**A survey of crystals of space group R3m for a chosen density**

Which of 13 crystals of space group R3m has a density of 4.704 g/cm³, within 0.100 g/cm³? To find out, the density is calculated for one candidate at a time with PBE in GPAW. Each candidate's mean atomic mass, known beforehand, appears in the table that follows.

```json
[
  {"candidate": "AlGa3SbAs3", "mean atomic mass (u)": 72.83},
  {"candidate": "AlAuAsBr", "mean atomic mass (u)": 94.69},
  {"candidate": "SrTiNi2Sb2", "mean atomic mass (u)": 82.73},
  {"candidate": "Ge4TeS3", "mean atomic mass (u)": 64.29},
  {"candidate": "ZnHgTeSe", "mean atomic mass (u)": 118.14},
  {"candidate": "HgSiSb2", "mean atomic mass (u)": 118.05},
  {"candidate": "InAlN2", "mean atomic mass (u)": 42.45},
  {"candidate": "TiTaC", "mean atomic mass (u)": 80.28},
  {"candidate": "Al3Fe3S4O4", "mean atomic mass (u)": 31.48},
  {"candidate": "SnC3", "mean atomic mass (u)": 38.69},
  {"candidate": "NaLaTeSe", "mean atomic mass (u)": 92.12},
  {"candidate": "CuBiTe2", "mean atomic mass (u)": 131.93},
  {"candidate": "RbLaAsCl", "mean atomic mass (u)": 83.69}
]
```

Earlier results for crystals of space group R3m show that those with a higher mean atomic mass mostly have a higher density as well. This trend guides the choice of which candidate to try next.

The search begins with RbLaAsCl, which yields 4.010 g/cm³. The result falls short of the target. We therefore choose AlAuAsBr, with its higher mean atomic mass of 94.69 u, and the calculation gives 5.852 g/cm³. A linear estimate from the last two results places the target at a mean atomic mass of roughly 87.83 u. Among those left, NaLaTeSe, with 92.12 u, is nearest, and its result is 4.784 g/cm³. With that, the search is over, since this crystal matches the target within the tolerance after three runs.